Which of 13 films with (001) faces has an ionisation energy of 4.71 eV, within 0.10 eV? We calculate the ionisation energy with PBE in VASP, one candidate at a time. The table below lists the mean nearest-neighbour distance for every candidate, taken from earlier calculations.

```
candidate     crystal structure                     film  mean nearest-neighbour distance (Å)
PdTe2(001)                 Pa-3                    6.6 Å                                2.718
Al4GeO8(001)               C2/m                   22.9 Å                                1.805
ZrO2(001)                P2_1/c                    5.3 Å                                1.997
LaNbO4(001)              I4_1/a                   11.7 Å                                1.964
WPbO4(001)               I4_1/a                   12.2 Å                                1.931
MgC2(001)                I4/mmm                    8.4 Å                                1.573
CaMgS2(001)                   –  10 Å, Ca at the surface                                2.614
KNa2F3(001)                   –   8 Å, Na at the surface                                2.472
PbSe(001)             rock salt                    9.3 Å                                3.012
MgO(001)              rock salt                   10.6 Å                                2.116
CaSe(001)             rock salt                    8.8 Å                                2.940
Sc2AlN3(001)               C2/m                    5.9 Å                                1.966
KSbS2(001)                 C2/c                   11.9 Å                                2.630
```

The choice of the next candidate follows a trend seen in earlier results for films with (001) faces: a larger mean nearest-neighbour distance mostly comes with a lower ionisation energy.

We take WPbO4(001) first and obtain an ionisation energy of 7.33 eV. This result is too high, so we turn to a crystal with a larger mean nearest-neighbour distance: CaSe(001), whose mean nearest-neighbour distance is 2.940 Å. It gives 4.78 eV. This is the crystal the search looks for, and the search ends after two runs.